# Determination of the share of Sb replaced by P yielding a specified lattice parameter a for In4Sb3As (Amm2)

Calculations with PBE in VASP 6.6.1 were used to find the share of Sb replaced by P at which In4Sb3As (Amm2) attains a lattice parameter a of 4.63 Å, within 0.02 Å. No settings other than 0, 33.3, 66.7 and 100 % can be used in the calculations.

The search was begun at 66.7 %, where 4.37 Å was obtained.

As the value was too low and the direction of change was not yet known, a second run was made at 33.3 %. It gave 4.50 Å.

The direction proved correct but the step too small, and a further run at 0 % gave 4.62 Å.

The value agrees with the target of 4.63 Å within the tolerance, and the search was therefore stopped after three runs.